# GaAlP2 (P3m1): matching a target change in volume per atom by adjusting the pressure

We want to find the pressure that brings the change in volume per atom of GaAlP2 (P3m1) to -1.47 %, give or take 0.10 %, using GFN1-xTB in tblite. Runs can be done at 0.5, 1, 1.5 and 2 GPa, but not at any setting in between or beyond.

Our starting point is 0.5 GPa, which gives -0.73 %.

Starting at one end of the range gave a value above what we want. From here the search can only go one way, so we try 1 GPa. The result is -1.47 %. This result is close enough, so no further runs are needed.